I wanted to find, among 13 crystals of three elements, one with an elastic constant C12 of 33 GPa give or take 5 GPa. Each candidate was calculated in turn with SevenNet-0 in SevenNet.

The table below lists the mean nearest-neighbour distance of every candidate, as known from earlier calculations.

| candidate | mean nearest-neighbour distance (Å) |
|---|---|
| MoSiGe (I4mm) | 2.66 |
| InTlS2 (P6_3/mmc) | 2.81 |
| GePb3S4 (P4/mmm) | 2.87 |
| Al3InO6 (R3) | 1.91 |
| PdRuGe (P4/nmm) | 2.47 |
| KBiTe2 (R-3m) | 3.29 |
| Ca2Ir3O8 (R-3m) | 2.08 |
| Mn2FeNi9 (P4/mmm) | 2.50 |
| HfNbN2 (P-3m1) | 2.23 |
| Sc2Zr2O7 (Fd-3m) | 2.13 |
| Lu5Sc3Te (P-62m) | 3.15 |
| BeCu3S4 (P-43m) | 2.18 |
| LuScTe2 (R-3m) | 2.96 |

I chose the next candidate using a trend from earlier results: for crystals of three elements, a larger mean nearest-neighbour distance mostly means a lower elastic constant C12.

For GePb3S4, my first candidate, the elastic constant C12 is 50 GPa. This is too high, so a crystal with a larger mean nearest-neighbour distance is next: LuScTe2, with 2.96 Å. It gives 33 GPa. So this is the crystal I was looking for.